This study seeks the pressure that brings the change in volume per atom of BaSrHf2O6 (P4/mmm) to -4.2 %, within 0.2 %, by means of PET-OMat-S calculations with UPET. The set of settings at which runs were possible comprises 2.5, 5, 7.5 and 10 GPa and no others.

The first run, at 10 GPa, gives -5.4 %. A result that is too low at the outermost setting leaves only one direction open. The subsequent run therefore used 5 GPa, for which the value was -2.9 %.

From a linear estimate through the last two points, the target is expected near 7.6 GPa. We therefore run at 7.5 GPa, the closest available setting, and obtain -4.2 %. The target is thus met at 7.5 GPa, where the value is -4.2 %. In total, three runs were needed.

For reference, the complete sequence of runs is given in the following table.

```
pressure (GPa),change in volume (%)
10,-5.4
5,-2.9
7.5,-4.2
```